This search uses r2SCAN in VASP to find out at which thickness of a film with (001) faces the density of states near the Fermi level of VNi2 (Immm) comes to 1.14 states/eV per atom, within 0.04 states/eV per atom. For the record, PBEsol was used to relax the crystal structures before these values were calculated. The available settings are limited to 3.8, 7.5, 11.3 and 15 Å.

At 3.8 Å, the first result is 1.85 states/eV per atom. Run one used an extreme setting, and its value was too high. That leaves settings on one side only, and 11.3 Å comes next, giving 1.16 states/eV per atom. That is within tolerance of the target, so the search stops here after two runs.